Which of 9 crystals of space group R3 that contain selenium has an effective electron mass of 0.62 mₑ, within 0.04 mₑ? To answer this, PBE calculations in CP2K 2026.2 were run for one candidate at a time. Each candidate's band gap, as obtained in earlier calculations, is given in the following table.

```json
[
  {"candidate": "La2AlGaSe6", "band gap (eV)": 1.81},
  {"candidate": "ScAlGa2Se6", "band gap (eV)": 0.47},
  {"candidate": "K6TaNbSe8", "band gap (eV)": 1.84},
  {"candidate": "K6NbAsSe8", "band gap (eV)": 1.20},
  {"candidate": "GaIn2BiSe6", "band gap (eV)": 0.66},
  {"candidate": "K6NbVSe8", "band gap (eV)": 1.29},
  {"candidate": "ScAlGaInSe6", "band gap (eV)": 0.77},
  {"candidate": "K6NbPSe8", "band gap (eV)": 1.71},
  {"candidate": "Na2Nb2Se3O3", "band gap (eV)": 0.61}
]
```

For crystals of space group R3 that contain selenium, earlier results indicated that the effective electron mass was mostly larger when the band gap was larger. Candidates were picked on that basis. First, K6NbPSe8 was calculated. Its effective electron mass came out as 0.52 mₑ. Since the value fell short of the target, K6TaNbSe8 was chosen for its larger band gap of 1.84 eV. Its result was 1.15 mₑ. Linear estimate of the band gap at the target: about 1.73 eV. Nearest remaining candidate: La2AlGaSe6 (1.81 eV). Result: 0.61 mₑ. The match was found here, after three runs.